# Finding the share of K replaced by Na that gives K2TeO3 (P-3) a desired lattice parameter c

For K2TeO3 (P-3), we searched for the share of K replaced by Na that brings the lattice parameter c to 6.744 Å, allowing a deviation of 0.040 Å, using SCAN as implemented in VASP 6.6.1. Runs are available at 0, 25, 75 and 100 % and at no other settings.

At 0 %, the starting point, the result is 6.987 Å.

Because the first run was already at a limit of the range and came out too high, the remaining choices all fall on one side. 25 % was next in line and produced 6.749 Å. This is within the tolerance of the target value, so the search ends here after two runs.